Here I try to find, out of 12 crystals of space group R3m, one whose elastic constant C12 is 49.67 GPa within 5.00 GPa. Each candidate is calculated separately with PET-OMAD-S in UPET 0.3.1.

For each candidate, the mean nearest-neighbour distance is available from earlier calculations:

```
candidate    mean nearest-neighbour distance (Å)
CaSnPN                                      2.47
Al2In2SbAs3                                 2.56
Be3CdSe3S                                   2.24
Al3Ga2Sb4As                                 2.59
ZrSi6Ge2C5                                  2.03
YScN2                                       2.13
Ga3In2As2P3                                 2.42
Li4Ga2CdPd                                  2.59
GaIn3Sb4                                    2.75
Al5B2P7                                     2.19
B5As2P2N                                    1.87
Al5Sb4P                                     2.57
```

For crystals of space group R3m, a larger mean nearest-neighbour distance has mostly gone with a lower elastic constant C12 in earlier results, and this guided my choice. Starting with ZrSi6Ge2C5, I obtain an elastic constant C12 of 103.68 GPa. The result is too high. I move to a larger mean nearest-neighbour distance and try Ga3In2As2P3 (2.42 Å), which gives 42.88 GPa. To bring the value up, I pick Be3CdSe3S, with a smaller mean nearest-neighbour distance (2.24 Å), and get 46.37 GPa. This is the crystal I was looking for.